We want to find the pressure at which ReMoS6 (P4/m) has a volume per atom of 20.787 Å³, give or take 0.060 Å³. The runs use SevenNet-l3i5 in SevenNet 0.13.0. Only the settings 0, 2, 4, 6 and 8 GPa can be computed, and the search is restricted to these values.

A first run at 8 GPa yields 19.849 Å³. The result so far is too low, and pressure lowers the volume per atom. On that basis the search continues with 6 GPa, which returns 20.153 Å³. From the last two runs, a linear estimate gives about 1.8 GPa. At 2 GPa, the nearest available setting, the result is 20.796 Å³. This is within the tolerance, so the search ends here.